The aim is to find the biaxial strain in the (0001) plane at which HfTaC2 (R-3m) has a density of 13.763 g/cm³ to within 0.010 g/cm³, using PBE in CP2K. The settings open to us are limited to -1.5, -1, -0.5 and 0 %.

Starting at −1 %, we obtain 13.858 g/cm³. The value so far is too high. Since stretching a crystal usually lowers its density, the next run uses −0.5 %, which gives 13.759 g/cm³. That meets the tolerance, and the search finishes after two runs. An interpolation puts exactly 13.763 g/cm³ at about −0.520 %.